Among 11 crystals that contain selenium, the one with a volume per atom of 26.614 Å³ is to be found, to within 0.400 Å³. The candidates are calculated one at a time in GPAW with r2SCAN.

The table below gives the known mean atomic mass of all candidates.

| candidate | structure | mean atomic mass (u) |
|---|---|---|
| Li2MgGeSe4 | I-42m | 53.34 |
| Be2SeS | P-4m2 | 32.26 |
| Tl3Se3N | R3m | 123.44 |
| Sn2Pb2TeSe3 | P4/mmm | 127.04 |
| Cu2HgSnSe4 | I-4 | 95.28 |
| GaInTeSe | Fmmm | 97.78 |
| Pt2TeSe | P4/mmm | 149.18 |
| LiInSe2 | P3m1 | 69.93 |
| Ca4TeSe3 | Pm-3m | 65.60 |
| Pb2TeSe | Pmma | 155.24 |
| CdSe | P3_221 | 95.69 |

Among crystals that contain selenium, a higher mean atomic mass has mostly been found together with a larger volume per atom in earlier results. The search is guided by this rule. A value of 24.804 Å³ is obtained for Cu2HgSnSe4, the first candidate. The result lies below the target. For this reason Tl3Se3N is taken next, as its mean atomic mass is higher (123.44 u). A value of 26.568 Å³ is obtained. With this crystal the target is reached, so no further candidates need to be calculated.